The question addressed is at which thickness of a film with (11-20) faces the electron affinity of GaAlN2 (P3m1) comes to 2.740 eV, within 0.020 eV. It is answered with PBE0@PBE calculations in GPAW. The calculations were performed on structures relaxed in advance with PBEsol. The available settings are limited to 4.7, 6.3, 7.9 and 9.4 Å.

The first run, at 6.3 Å, gives 2.860 eV. A second run at 9.4 Å is needed, because the first value is too high and one run gives no direction. It yields 2.749 eV. This lies within the tolerance of the target, and the search is stopped here.